We screened 13 crystals of three elements for a maximum zone-centre phonon frequency without LO shift of 162 cm⁻¹, within 7 cm⁻¹, by calculating one candidate at a time with WC in Quantum ESPRESSO 7.5.

Prior calculations supplied the mean nearest-neighbour distance for the candidates, which is tabulated as follows.

\begin{tabular}{lrr}
\hline
candidate & structure & mean nearest-neighbour distance (Å) \\
\hline
Cd2TeS & P-4m2 & 2.62 \\
KGaIn2 & F-43m & 3.21 \\
AlInAs2 & P-4m2 & 2.51 \\
Ca3PbO & Pm-3m & 2.60 \\
LiMgP & half-Heusler & 2.60 \\
KGaHg2 & F-43m & 3.18 \\
Al2SbAs & P4/mmm & 2.75 \\
TaFeSb & half-Heusler & 2.55 \\
CaMg2Bi2 & P-3m1 & 2.99 \\
ZrFe2Sn & Heusler & 2.67 \\
TiGeO3 & cubic perovskite & 2.08 \\
Ca3SiO & Pm-3m & 2.52 \\
TaAlRu2 & Heusler & 2.66 \\
\hline
\end{tabular}

Among crystals of three elements, a larger mean nearest-neighbour distance had mostly gone with a lower maximum zone-centre phonon frequency without LO shift in earlier results, and this was used to select the next candidate.

The calculation for TaFeSb, the first candidate, yielded 277 cm⁻¹. To lower the result, we selected CaMg2Bi2, whose mean nearest-neighbour distance of 2.99 Å was larger, and obtained 234 cm⁻¹. As the result was too high, KGaHg2 followed, with a larger mean nearest-neighbour distance of 3.18 Å. It gave 161 cm⁻¹. This crystal was therefore identified as the one sought, and the search ended after three runs.